To find which of 10 crystals of space group P3m1 reaches a mean nearest-neighbour distance of 2.32 Å within 0.02 Å, candidates are calculated in turn with PET-OMat-S in UPET.

For all candidates, the mean atomic mass is known in advance, as shown below.

| candidate | mean atomic mass (u) |
|---|---|
| NiRu6Mo3 | 95.3 |
| CsRb3CuIrC4 | 69.3 |
| AlGaSbAs | 73.3 |
| Ni2Cu3Pd4Sn3 | 90.8 |
| Al5InP6 | 36.3 |
| Al5InAs6 | 58.3 |
| Zr2Si4Ge5C | 55.8 |
| Al5InSb6 | 81.7 |
| Mg2ZnCdO4 | 36.3 |
| BaAlSiH | 48.4 |

Previous work on crystals of space group P3m1 indicates that a higher mean atomic mass usually accompanies a larger mean nearest-neighbour distance. This relation helps decide which candidate to try next. We begin with Al5InSb6, for which the calculation gives 2.71 Å. Since the last result is too high, BaAlSiH is chosen next for its lower mean atomic mass of 48.4 u. The calculation gives 2.16 Å. Joining the last two results with a straight line points to a mean atomic mass of about 58.1 u. Among those still untried, Al5InAs6 (58.3 u) is nearest, and its result is 2.50 Å. A straight line through the last two results puts the target at a mean atomic mass of about 53.1 u. Of the candidates left, Zr2Si4Ge5C (55.8 u) comes nearest, and it gave 2.32 Å. This crystal is therefore the one that was looked for, and the search ends here.